Among 13 crystals that contain indium, one with a band gap of 0.917 eV, within 0.050 eV, was sought. Candidates were calculated one after another with PBE+SOC in SIESTA. The calculations used structures relaxed beforehand with PBEsol.

The candidates and their known mean atomic masses are listed below.

<table>
<tr><th>candidate</th><th>structure</th><th>mean atomic mass (u)</th></tr>
<tr><td>AlInAs2</td><td>R3m</td><td>73</td></tr>
<tr><td>AlInP2</td><td>R3m</td><td>51</td></tr>
<tr><td>GaInP2</td><td>P-4m2</td><td>62</td></tr>
<tr><td>GaInAs2</td><td>P-4m2</td><td>84</td></tr>
<tr><td>InAgO2</td><td>R-3m</td><td>64</td></tr>
<tr><td>AlInSbAs</td><td>R3m</td><td>85</td></tr>
<tr><td>SrAl2In2</td><td>Imm2</td><td>74</td></tr>
<tr><td>Ga3InAs3P</td><td>Pm</td><td>72</td></tr>
<tr><td>GaInSb2</td><td>P-4m2</td><td>107</td></tr>
<tr><td>Ga5InSbAs2P3</td><td>Pm</td><td>69</td></tr>
<tr><td>ScAl2In2N5</td><td>R3m</td><td>40</td></tr>
<tr><td>Ga5InAs3P3</td><td>Pm</td><td>65</td></tr>
<tr><td>Ga5InSb2AsP3</td><td>Pm</td><td>73</td></tr>
</table>

Among crystals that contain indium, a higher mean atomic mass had mostly gone with a smaller band gap in earlier results. The search used this as a guide, within crystals that contain indium only.

Candidate 1, AlInSbAs, gave a band gap of 0.000 eV. The result lay below the target. The next candidate, AlInP2, had a lower mean atomic mass (51 u) and gave 1.363 eV. The last two results, joined by a straight line, pointed to a mean atomic mass of about 62 u. Among the remaining crystals, GaInP2 was closest at 62 u, giving 1.051 eV. Above target, so the search moved to a higher mean atomic mass: Ga5InAs3P3 (65 u) gave 0.905 eV. This was the crystal sought, and the search for 0.917 eV ended after four runs.